### A target band gap: choosing among crystals that contain scandium

To find which of 14 crystals that contain scandium has a band gap of 1.3 eV, within 0.1 eV, we run r2SCAN calculations in the unnamed plane-wave code on one candidate at a time.

We start from the mean nearest-neighbour distance values of the candidates, which come from earlier calculations:

```
candidate            mean nearest-neighbour distance (Å)
ScInCdO4 (R3m)                                     2.111
YSc2N3 (P-3m1)                                     2.303
Th3Sc (Cu3Au type)                                 3.515
Cs2ScAgCl6 (Fm-3m)                                 2.762
Sc2GeTe4 (I-4m2)                                   2.906
KScZr2O6 (Amm2)                                    2.090
YScAlGaN4 (Pm)                                     1.972
YSc3GaN5 (R3m)                                     2.248
Sc2Ge3Te3Se3 (C2/m)                                2.774
YSc3Cu4 (Im-3m)                                    2.854
ScHfN2 (P4/mmm)                                    2.249
ScZnPd (Cmcm)                                      2.682
ScAlIn2O6 (P-6m2)                                  2.001
Sc4Co7Ge6 (Im-3m)                                  2.493
```

We can use a trend from earlier results: in crystals that contain scandium, a larger mean nearest-neighbour distance usually comes with a smaller band gap.

The calculation for YSc3Cu4, the first candidate, gives 0.0 eV.

Since the value is too low, the next candidate has a smaller mean nearest-neighbour distance: Sc4Co7Ge6 with 2.493 Å, giving 0.0 eV.

Too low. We pick a crystal with a smaller mean nearest-neighbour distance, ScInCdO4 (2.111 Å), and get 1.7 eV.

Draw a straight line through the last two results: it reaches the target at a mean nearest-neighbour distance of about 2.201 Å. Among those left, YSc3GaN5 with 2.248 Å is nearest. Its result is 0.7 eV.

The search ends here without a match. From the results so far and the search rule, the crystal we want should have a mean nearest-neighbour distance between 2.111 Å and 2.248 Å, but none of the untried candidates falls in that range. The closest result was that of ScInCdO4, at 1.7 eV.